Which of 13 crystals of space group Pc has a bulk modulus of 152.17 GPa, within 4.00 GPa? The candidates are calculated one by one with PET-MAD-S 1.6 in UPET. Earlier calculations provide the formation energy for each candidate, as given in the following table.

```
candidate       formation energy (eV/atom)
GeSeS                                -0.36
AlGaCu2Te4                           -0.40
CdPdP4                               -0.20
Cu3AsSe4                             -0.15
Al3Ga3Sb2As2P2                       -0.43
ZrWTe4                               -0.27
AlGaAsN                              -0.43
Ta2PN2Cl                             -0.92
AlGaPN                               -0.56
ZrWS4                                -1.01
ZrWSe4                               -0.71
Mg2GeSnN4                            -0.64
In4As3P                              -0.38
```

For crystals of space group Pc, earlier results indicate that the bulk modulus is mostly lower where the formation energy is higher. The choice of the next candidate follows this.

1. Starting with AlGaAsN, the calculation gives a bulk modulus of 87.26 GPa.
2. With the value too low, Ta2PN2Cl is chosen next for its lower formation energy of -0.92 eV/atom. Its result is 150.67 GPa.

The search is complete, since this crystal meets the target, 152.17 GPa.